The target was a volume per atom of 22.56 Å³, within 0.80 Å³. The candidates were 15 crystals that contain tin. I calculated one at a time, with r2SCAN in GPAW. For guidance I used the mean atomic mass, which is known for all of them:

| candidate | mean atomic mass (u) |
|---|---|
| Zn4SiSnO8 (F-43m) | 38 |
| Si3GeSn2 (Imm2) | 66 |
| Si6GeSn2PbC6 (Pm) | 47 |
| ZrTiSn2O6 (P4mm) | 47 |
| Sn7C (P-43m) | 105 |
| Si3Ge4Sn (Amm2) | 62 |
| Si2SnPbO8 (Imm2) | 43 |
| Hf2GeSnO8 (P2) | 56 |
| Ag2SiSn (Pmn2_1) | 91 |
| Sn2TeSe (R-3m) | 111 |
| Ge2SnTe2Se (Cm) | 100 |
| SiGe4Sn (I-4m2) | 73 |
| CaHf2SnO6 (Amm2) | 61 |
| HfSnSO2 (P4/mmm) | 72 |
| Zr2Sn2SeS7 (Cm) | 60 |

Among crystals that contain tin, a higher mean atomic mass mostly goes with a larger volume per atom. That guides the choice here.

1. The first run was for SiGe4Sn. It gave a volume per atom of 24.19 Å³.
2. That is too high, so I picked a crystal with a lower mean atomic mass: Si3GeSn2, at 66 u. It gave 24.98 Å³.
3. That didn't follow the rule. The result for Si3GeSn2 moved away from the target, so more than mean atomic mass matters here. I kept going. Since that's too high, we look for a lower mean atomic mass. For Hf2GeSnO8 the mean atomic mass is 56 u, and the result is 11.29 Å³.
4. A straight line through the two latest results hits the target at a mean atomic mass of about 64 u. The best match left is Si3Ge4Sn, at 62 u, and it gave 23.10 Å³.

That matches 22.56 Å³ within the tolerance. This is the one. It took four runs.